The task is to find, among 16 films that contain potassium, one with an ionisation energy of 3.1 eV ± 0.2 eV. The candidates are calculated one after another with HSE06@PBE in GPAW 26.7.0. Before these calculations, the structures had been relaxed with a different method, PBEsol. Earlier calculations give the following values of band gap for the candidates.

| candidate | crystal structure | film | band gap (eV) |
|---|---|---|---|
| KInS2(110) | I-42d | 7.6 Å | 3.17 |
| K2PtH4(100) | I4/mmm | 11.3 Å | 3.74 |
| K2Be2AsP(11-20) | P-6m2 | 5.7 Å | 2.17 |
| KYF4(11-20) | R-3m | 4.0 Å | 8.61 |
| KBrF6(11-20) | R-3 | 3.8 Å | 5.14 |
| K4ZnP2(11-20) | R-3m | 8.4 Å | 0.93 |
| K2BrCl(11-20) | R-3m | 4.5 Å | 5.39 |
| RbKCl2(110) | – | 9 Å, Rb at the surface | 5.61 |
| K2MgH2F2(001) | I4/mmm | 13.3 Å | 4.45 |
| KF(001) | rock salt | 5.3 Å | 7.06 |
| KSr2AsI2(11-20) | P-6m2 | 6.7 Å | 0.79 |
| CsKBr2(11-20) | P-3m1 | 7.1 Å | 4.94 |
| K2GeF6(10-10) | P-3m1 | 4.9 Å | 8.06 |
| KCSN(010) | Pbcm | 6.6 Å | 5.50 |
| KTlBr2(11-20) | P-3m1 | 9.0 Å | 4.06 |
| KNaF2(11-20) | R-3m | 8.7 Å | 6.76 |

Earlier results for films that contain potassium show that those with a larger band gap mostly have a higher ionisation energy. This guides the choice of candidates.

1. We start with K2PtH4(100), which gives 5.8 eV.
2. A candidate with a smaller band gap should bring the value down. The next one is KSr2AsI2(11-20), whose band gap is 0.79 eV, and it gives 3.0 eV.

Its result lies within the tolerance, so this is the crystal that was looked for.